One at a time, 13 crystals with the zinc-blende structure are calculated with BLYP in GPAW 26.7.0 until one has a lattice parameter a of 4.5906 Å, within 0.0800 Å. The mean atomic mass of each candidate is already known and is listed below.

\begin{tabular}{lr}
\hline
candidate & mean atomic mass (u) \\
\hline
GaF & 44.36 \\
InAs & 94.87 \\
BN & 12.41 \\
BP & 20.89 \\
ZrC & 51.62 \\
CdSe & 95.69 \\
GaP & 50.35 \\
SiC & 20.05 \\
BeTe & 68.31 \\
AlAs & 50.95 \\
BeS & 20.54 \\
GaSb & 95.74 \\
HgSe & 139.78 \\
\hline
\end{tabular}

Earlier results suggest a rule for crystals with the zinc-blende structure. Those with a higher mean atomic mass mostly show a larger lattice parameter a, and the next candidate is picked accordingly. The first candidate is InAs, with a lattice parameter a of 6.3138 Å. Since the value is too high, SiC is chosen for its lower mean atomic mass of 20.05 u. Its result is 4.4191 Å. Linear estimate from the last two results: a mean atomic mass of about 26.82 u. The closest remaining candidate is BP, at 20.89 u. It gives 4.5974 Å. That result meets the target of 4.5906 Å, and the search stops after three runs.